# PbS (rock salt): adjusting share of S replaced by Se to reach a wanted mean nearest-neighbour distance

For PbS (rock salt), we look for the share of S replaced by Se that brings the mean nearest-neighbour distance to 3.0644 Å, allowing a tolerance of 0.0050 Å. Each run is a calculation with MACE-MPA-0 in MACE. The calculations are limited to a fixed set of settings, namely 0, 25, 50, 75 and 100 %, and no values in between are available.

We begin at 75 % and obtain 3.0914 Å. That is too high, and from one run we cannot tell which way to go. So we try 100 % as well, which gives 3.1147 Å. A straight line through the last two runs reaches the target at about 46 %. The nearest available setting is 50 %, and it gives 3.0628 Å. With this the target of 3.0644 Å is reached within the tolerance, and the search ends after three runs.